This search covers 13 crystals of space group I4/mmm that contain tantalum. The target is a volume per atom of 16.21 Å³, with a tolerance of 0.50 Å³, and I calculate the candidates singly with PBE in VASP.

For every candidate I already have the mean atomic mass, given in this table.

```
candidate  mean atomic mass (u)
TaGe3                       100
TaPb2                       198
TaC5                         40
TaSi2                        79
ZrTa2N4                      73
Ta2W                        182
Ta4Ge                       159
Ta3Cu                       152
HfTa4F                      154
TaBr5                        97
Li3Ta                        50
Ta4H3                       104
ZrTa3                       159
```

To choose the next candidate, I relied on earlier results for crystals of space group I4/mmm that contain tantalum: in these, a higher mean atomic mass mostly comes with a larger volume per atom. First I calculated TaGe3, and the volume per atom is 17.52 Å³. Since the result is too high, I moved to TaBr5, whose mean atomic mass is lower at 97 u. The result is 37.32 Å³. The rule of thumb failed for TaBr5, whose result moved away from the target. The mean atomic mass alone does not settle it, so the search continues. Since the result is too high, I moved to TaC5, whose mean atomic mass is lower at 40 u. The result is 9.15 Å³. A straight line through the last two results puts the target at a mean atomic mass of about 54 u. Of the remaining candidates, Li3Ta comes nearest (50 u), and it gives 16.46 Å³. This crystal is the one that matches the target of 16.21 Å³, so the search is complete.